A wanted mean nearest-neighbour distance sought among crystals of space group P3m1 that contain bismuth

To identify which of 14 crystals of space group P3m1 that contain bismuth reaches a mean nearest-neighbour distance of 2.570 Å, within 0.020 Å, the candidates are calculated in turn with PBEsol in VASP. Values of the mean atomic mass are known for all candidates and are summarised below.

```
candidate  mean atomic mass (u)
InCuPdBi                    123
InNi3PdBi                   101
AlInBi2                     140
InCoNi2Bi                   100
Ga2InBiP2                    88
BeGeBi2                     125
AgBiSe2                     119
Al3Bi2As                     96
CuAgSnBi                    125
Ga3BiP2                      80
AlInBiP                      95
LuYBi2O6                     78
Ga3Bi2Sb                    125
BiAsPI                      110
```

It is known from earlier results for crystals of space group P3m1 that contain bismuth that the mean nearest-neighbour distance is mostly larger when the mean atomic mass is higher. The search is directed accordingly. The search starts with BiAsPI, giving 2.817 Å. As the value is too high, Ga3BiP2 is calculated next, its mean atomic mass being lower at 80 u. The result is 2.412 Å. With a straight line through the last two results, the target is placed at a mean atomic mass of about 92 u. Of the candidates left, AlInBiP is nearest, at 95 u, and the result is 2.513 Å. Linear estimation from the last two results gives a mean atomic mass of about 103 u. The nearest remaining candidate, InNi3PdBi (101 u), is calculated and gives 2.562 Å. This crystal is therefore the one sought, and the search is ended.